## Screening crystals of space group Amm2 by mean nearest-neighbour distance

The question is which of 16 crystals of space group Amm2 reaches a mean nearest-neighbour distance of 2.7536 Å, within 0.0300 Å. I compute the candidates one by one with r2SCAN in VASP. Each candidate's mean atomic mass is known beforehand and appears below.

| candidate | mean atomic mass (u) |
|---|---|
| Ti3MoSi8 | 38.69 |
| V7WCN5 | 44.46 |
| ZrGeO3 | 42.37 |
| BaCaZr2O6 | 45.59 |
| AlGa2SbP4 | 51.51 |
| MgCo3O4 | 33.14 |
| MgIn | 69.56 |
| TaW3Mo2 | 154.06 |
| SnPbBiSbCl2O4 | 79.15 |
| PdPt3Si2 | 124.64 |
| HfTiAl4O10 | 30.89 |
| TaNbMoP3 | 77.12 |
| ScPb2BiO6 | 76.43 |
| Co3Pd2RuSi3 | 63.88 |
| In3BSb2As2 | 93.58 |
| TaW3N4 | 98.56 |

I chose candidates with this in mind: among crystals of space group Amm2, earlier results show that the mean nearest-neighbour distance is mostly larger where the mean atomic mass is higher.

1. My first calculation is for Ti3MoSi8 and gives 2.4824 Å.
2. The last result falls short, so I turn to Co3Pd2RuSi3, whose mean atomic mass of 63.88 u is higher. This gives 2.3362 Å.
3. The result for Co3Pd2RuSi3 moved away from the target, against the rule of thumb, so the mean atomic mass is not all that counts. I continue the search. Since the value is below the target, I choose PdPt3Si2, whose mean atomic mass is higher at 124.64 u. Its result is 2.4281 Å.
4. To bring the value up, I pick TaW3Mo2, with a higher mean atomic mass (154.06 u), and get 2.7376 Å.

So this crystal is the one I was looking for, found after four runs.